# Bi5SbTe8Se (single layer): electron affinity as controlled by strain along a shortest lattice vector under uniaxial stress

Using LDA in CP2K, the strain along a shortest lattice vector under uniaxial stress was adjusted from run to run to bring the electron affinity of Bi5SbTe8Se (single layer) to 4.673 eV, within 0.007 eV. The calculations use structures previously relaxed with a different method, PBEsol. The available settings are limited to -0.75, 0, +0.75 and +1.5 %.

At 0 %, the starting point, the result is 4.714 eV.

This is too high, and a single run does not show which direction to take, so a second run is made at −0.75 %. It gives 4.668 eV.

As this is close enough to the target of 4.673 eV, no further runs were needed.